At which biaxial strain in the (001) plane does the Fermi velocity of NbW2Mo (P2/m) come to 7.53 ×10⁵ m/s, within 0.01 ×10⁵ m/s? This was determined from TPSS calculations performed in VASP. The structures were not relaxed in this step but had already been optimised with r2SCAN. Runs are available at -1, 0, +1 and +2 % and at no other settings.

The first run was performed at 0 % and gave 7.59 ×10⁵ m/s. With the value too high and only one run available, the direction was uncertain, so a second calculation was carried out at +2 %. It gave 7.47 ×10⁵ m/s. The last two results, joined by a straight line, point to about +1.0 %. A calculation at the nearest available setting, +1 %, gave 7.53 ×10⁵ m/s. The result is within the tolerance, and no further runs were needed. In total the search took three runs.

The following table gathers every run mentioned in this section, arranged in the order in which each was made.

| strain (%) | mean Fermi velocity (×10⁵ m/s) |
|---|---|
| 0 | 7.59 |
| 2 | 7.47 |
| 1 | 7.53 |